### A search among crystals of space group R-3 for a target static permittivity

Among 9 crystals of space group R-3, one with a static permittivity of 21 within 3 is sought. Candidates are calculated one after the other with PBEsol using Quantum ESPRESSO 7.5. Previous calculations have established the band gap of each candidate. The table below presents these values.

```
candidate  band gap (eV)
Ba2TaBiO6           2.51
Sr2TaBiO6           2.40
MgTiO3              3.63
Ba2LaSbO6           4.06
LiBiF6              2.82
TiGeO3              1.12
RbAsF6              4.95
Li8SnO6             4.03
TiZnO3              3.07
```

For crystals of space group R-3, previous results suggest that the band gap and the static permittivity tend to move in opposite directions: those with a larger band gap mostly have a lower static permittivity. This serves as a guide in the present search. For Li8SnO6, the first crystal considered, the static permittivity comes out as 11. The result is below the target, which points to a crystal with a smaller band gap. For MgTiO3, with a band gap of 3.63 eV, the value obtained is 19. As this value is within the tolerance of the target, the search is concluded, and this crystal is the one sought.